## Which of the crystals of the CsCl type has the density we are after?

Using PBE+D3(BJ) in VASP, we look for a crystal with a density of 7.01 g/cm³, within 0.20 g/cm³, among 10 crystals of the CsCl type. The candidates are calculated one by one. For every candidate, the mean atomic mass is known in advance. Here are the values:

```
candidate,mean atomic mass (u)
PbSe,143.1
LiPb,107.1
CuPd,85.0
PbS,119.6
TiFe,51.9
CsI,129.9
HfPd,142.5
CsCl,84.2
PbTe,167.4
NiO,37.3
```

For crystals of the CsCl type, a higher mean atomic mass mostly goes with a higher density, according to earlier results. This helps us decide which candidate to try.

1. The first candidate is PbTe, and its density comes out as 9.12 g/cm³.
2. We need a lower result, which points to a lower mean atomic mass. HfPd, with 142.5 u, gives 13.32 g/cm³.
3. The result for HfPd moved away from the target, against the rule of thumb. So the mean atomic mass is not all that counts. We continue the search. Since we are above the target, we move to a lower mean atomic mass and try TiFe, with a mean atomic mass of 51.9 u. This gives 6.94 g/cm³.

That is close enough to the target of 7.01 g/cm³, so the search ends with this crystal after three runs.